Selection by volume per atom within a set of crystals that contain molybdenum

We sought to identify which of 15 crystals that contain molybdenum has a volume per atom of 10.135 Å³, to within 0.300 Å³, by calculating the volume per atom of one candidate at a time with PBEsol in Quantum ESPRESSO.

For each candidate the mean atomic mass is already available, and the values are listed below.

```
candidate   structure  mean atomic mass (u)
NbMo2N3         P-6m2                    54
Mn5Mo3         P4/mmm                    70
W3Mo2N5          Amm2                    81
Mo2AsPO          P2/m                    63
TiMoN2           Pmma                    43
InMo3Se3       P6_3/m                    91
WMoSi2Ge2        C2/m                    80
MoO2         fluorite                    43
Li2MoO4        spinel                    25
Na2MoO4        spinel                    29
ZrIr2MoSi2     Pmc2_1                   105
TaNbMo2          Cmm2                   116
CaMo6S8           R-3                    58
HfMoN            P3m1                    96
NiMo          WC type                    77
```

Among crystals that contain molybdenum, earlier results show that a higher mean atomic mass generally goes with a larger volume per atom. This trend guided the choice of candidates.

The search started with NiMo, yielding 12.946 Å³. The result lies above the target. The next candidate, NbMo2N3, has a lower mean atomic mass (54 u) and gave 10.031 Å³. As the value lies within the tolerance, this is the crystal sought, found after two runs.